From 8 crystals that contain tungsten, a crystal is to be identified whose Fermi velocity is 7.00 ×10⁵ m/s, within 0.10 ×10⁵ m/s. The Fermi velocity is obtained one candidate at a time from r2SCAN calculations in Quantum ESPRESSO. Before these calculations, the structures were relaxed with LDA.

The candidates are listed below together with their known mean atomic mass.

| candidate | structure | mean atomic mass (u) |
|---|---|---|
| WS3 | ReO3 type | 70 |
| WP | WC type | 107 |
| WN | NiAs type | 99 |
| WN | WC type | 99 |
| WN | rock salt | 99 |
| WMo | Cmmm | 140 |
| CrWB2 | Amm2 | 64 |
| WN | wurtzite | 99 |

Since earlier results for crystals that contain tungsten show that a higher mean atomic mass mostly accompanies a higher Fermi velocity, this relation serves as a guide in choosing among the candidates.

Starting with WMo, the calculated Fermi velocity is 8.55 ×10⁵ m/s. The result lies above the target. The next choice is therefore WP, whose mean atomic mass of 107 u is lower. Its result is 7.03 ×10⁵ m/s. The calculation for WP gives 7.03 ×10⁵ m/s, which lies within the tolerance. The search therefore ends after two runs.